The aim is to find, among 11 point defects in crystals that contain cadmium, one with a change in volume per atom of 0.82 %, within 0.10 %. Candidates are calculated one after the other with AM05 in SIESTA 5.4.2.

Earlier calculations give the distance to the site's neighbours of each candidate:

```
candidate  crystal structure                                                              defect  mean distance to neighbours (Å)
ZnCd2Te3                P3m1                                          In-doped, cell of 24 atoms                           2.9560
ZnCd5Se6                  R3                                          Al-doped, cell of 24 atoms                           2.4715
CdO                rock salt                                                            12.5% Cr                           2.0812
Li2ZnCdP2                R3m  Pd-doped, +2% biaxial strain in the (0001) plane, cell of 24 atoms                           2.4951
MgZn2CdO4               Pmm2   Ga-doped, −3% biaxial strain in the (100) plane, cell of 32 atoms                           1.8859
CdAs2                 I4_122                                                            6.25% Bi                           2.8377
CsCdF3                  R-3m   Sr-doped, +3% biaxial strain in the (111) plane, cell of 40 atoms                           3.0017
Mg4CdAg5              P4/mmm                                                              25% In                           2.9575
Li2CdPd              Heusler                                                            12.5% In                           2.7050
Sr3CdF8                Pm-3m                                          Hg-doped, cell of 48 atoms                           2.4517
CdS              zinc blende                                          Se-doped, cell of 32 atoms                           2.6341
```

The search is guided by earlier results for point defects in crystals that contain cadmium, in which a larger distance to the site's neighbours mostly came with a larger change in volume per atom.

1. The calculation for CdAs2 with 6.25% Bi comes first and yields 1.77 %.
2. The value is too high. The candidate Se-doped CdS has a smaller distance to the site's neighbours, 2.6341 Å, and its result is 0.83 %.

The crystal meets the criterion, so no further candidate is needed. Total: two runs.